A search of sheets that contain selenium for a given effective hole mass

Which of the 9 sheets that contain selenium has an effective hole mass of 0.239 mₑ? A result within 0.020 mₑ is accepted, and the effective hole mass is obtained for each candidate separately from r2SCAN calculations in VASP. All structures used here had been relaxed beforehand, with r2SCAN+D3(BJ). For each candidate, the band gap has been calculated previously. These values are collected in the table.

| candidate | form | band gap (eV) |
|---|---|---|
| Hf3SeS5 | 3 layers | 1.41 |
| ZrHf2Se2S4 | 2 layers | 1.17 |
| Sn2SeS3 | single layer | 1.45 |
| W2Se3S | single layer | 1.74 |
| ZrHfSe2S2 | 2 layers | 0.98 |
| WMoTeSe3 | single layer | 1.43 |
| InSe | 2 layers | 1.85 |
| MoSe2 | single layer | 1.57 |
| Mo2TeSe2S | single layer | 1.45 |

The selection is guided by earlier results for sheets that contain selenium, in which a larger band gap mostly accompanies a larger effective hole mass.

The first candidate chosen is WMoTeSe3. Its effective hole mass is calculated as 0.547 mₑ. The value lies above the target. A candidate with a smaller band gap is therefore needed, and Hf3SeS5, with 1.41 eV, is calculated, giving 0.273 mₑ. Since the result exceeds the target, the next candidate should have a smaller band gap. ZrHf2Se2S4 is chosen (1.17 eV), and 0.243 mₑ is obtained. The search is concluded here, as this crystal gives the required value.